How to set the thickness of a film with (11-20) faces so that AlGaPN (R3m) reaches a chosen surface energy

At what thickness of a film with (11-20) faces does AlGaPN (R3m) reach a surface energy of 0.526 J/m², to within 0.020 J/m²? Calculations with PBEsol in VASP can settle this. You can't pick an arbitrary value here. Runs are possible only at 5.1, 6.9, 8.6 and 10.3 Å.

I started at 10.3 Å, which gives 0.358 J/m². The first run already used the setting at the end of the range, and the value came out too low. That leaves only the settings on one side to try, so the next run was 6.9 Å. It gave 0.517 J/m². That meets the target within the tolerance, and the search ends here.